**The biaxial strain in the (001) plane at which YNiSb (half-Heusler) reaches a target minimum direct gap**

We search for the biaxial strain in the (001) plane that sets the minimum direct gap of YNiSb (half-Heusler) to 1.291 eV within 0.007 eV. Each run uses SCAN in GPAW. Calculations are available only at -1.6, -0.8, 0, +0.8 and +1.6 %.

We begin with -1.6 %, which gives 1.359 eV. A value that is too high results from the first, extreme setting. Only the settings on one side stay in play. -0.8 % follows and gives 1.353 eV. The last step approached the target without reaching it. We push on to 0 % and obtain 1.352 eV. The change moved toward the target but fell short. The next run goes further, to +0.8 %. This yields 1.294 eV. This is within the tolerance, so no further run is needed.